We determine, with LDA calculations in CP2K, the strain along [001] under uniaxial stress that brings the volume per atom of TiSiO4 (Cmmm) to 8.948 Å³ within 0.005 Å³. The available settings are limited to -1, 0, +1 and +2 %.

A first calculation at 0 % gives 8.881 Å³.

So far the value is too low. The next setting, +2 %, is chosen on the side indicated by the fact that stretching a crystal usually gives it more volume, and it gives 8.949 Å³. With this result inside the tolerance, the search is complete after two runs.